Search over biaxial strain in the (0001) plane for Sc2Ge2Te5 (P-3m1): the in-plane stress should come to -2.04 GPa within 0.20 GPa. Calculations: rev-vdW-DF2, VASP 6.6.1. The available settings are -2.4, -1.2, +1.2 and +2.4 %, and no runs can be made at other values.

At +2.4 % the calculation gives 1.83 GPa. So far the result is too high. Because more stretching needs more tensile stress, the search moves to -1.2 %. The result there is -1.05 GPa. The last two points put the target near -2.4 % on a straight line. Run at -2.4 %, the nearest available, gives -2.18 GPa. That lies close enough to the target of -2.04 GPa, and the search stops here after three runs.